The task is to find the biaxial strain in the (0001) plane at which YB2 (P6/mmm) has a basal-plane phonon-limited resistivity at 300 K of 11.58 μΩ cm, within 0.05 μΩ cm. Calculations with PBEsol, run in the unnamed code, provide the answer. The available runs cover -3.6, -2.4, -1.2 and 0 % and nothing in between.

The first run, at -3.6 %, gives 11.12 μΩ cm. The search began at one boundary of the settings, where the value proved too low. Moving to the only side left, it tries -1.2 % and finds 11.55 μΩ cm. This lies close enough to the target to end the search.